## Crystals that contain indium screened for a target bulk modulus

Among 11 crystals that contain indium, the task is to find one with a bulk modulus of 127.22 GPa, within 4.00 GPa. The bulk modulus is calculated with PBEsol in the unnamed plane-wave code, one candidate at a time. For each candidate, the volume per atom has been calculated before. These values are collected in the table below.

\begin{tabular}{lrr}
\hline
candidate & structure & volume per atom (Å³) \\
\hline
Y3InO & Pm-3m & 21.03 \\
In2Ni3Sn & P-6m2 & 16.76 \\
In2TlP3 & P3m1 & 25.96 \\
ZnInCuSe3 & Cm & 23.50 \\
ScInS2 & P6\_3/mmc & 21.44 \\
In2CuAu & P-3m1 & 20.03 \\
Ga5InN6 & Cm & 12.00 \\
Al2In2SbP3 & Amm2 & 24.81 \\
ScInO3 & R-3c & 12.21 \\
In2O3 & R-3 & 13.49 \\
Al3In3SbAs4P & Cm & 25.84 \\
\hline
\end{tabular}

For crystals that contain indium, earlier results indicate that the bulk modulus is mostly lower where the volume per atom is larger. The choice of candidates follows this trend. Starting with ScInS2, the calculated bulk modulus is 54.25 GPa. Since the value is too low, the next choice is ScInO3, with a smaller volume per atom of 12.21 Å³. The result is 155.53 GPa. A linear estimate puts the target at a volume per atom of about 14.79 Å³. Of the remaining crystals, In2O3 comes closest with 13.49 Å³, and its calculation gives 130.75 GPa. With this result, the search for a crystal near 127.22 GPa is complete.